Here the search runs over 8 crystals of space group P-1 that contain fluorine: the aim is an effective electron mass of 3.3 mₑ, within 0.1 mₑ, and each candidate is calculated on its own with r2SCAN+D3(BJ) in the unnamed plane-wave code. Here are the candidates alongside their band gap, as found in earlier calculations.

```
candidate,band gap (eV)
PH2C8SF3,1.6
H2C10SO2F4,3.2
PH2C8OF3,1.6
SiH22C16Br6N2F2,2.8
TeH2C10O2F4,2.9
SnAs2H22C16Br6F2,2.3
SnH22C16Br6N2F2,2.5
H2SeC10O2F4,3.2
```

For crystals of space group P-1 that contain fluorine, past results indicate that the band gap and the effective electron mass tend to move in opposite directions. A larger band gap therefore points to a smaller effective electron mass, which informs the next choice.

For SnH22C16Br6N2F2, the first crystal calculated, the effective electron mass is 2.6 mₑ.

Too low, so we turn to a smaller band gap, choosing PH2C8SF3 (1.6 eV), which gives 3.2 mₑ.

This crystal is the one the search set out to find.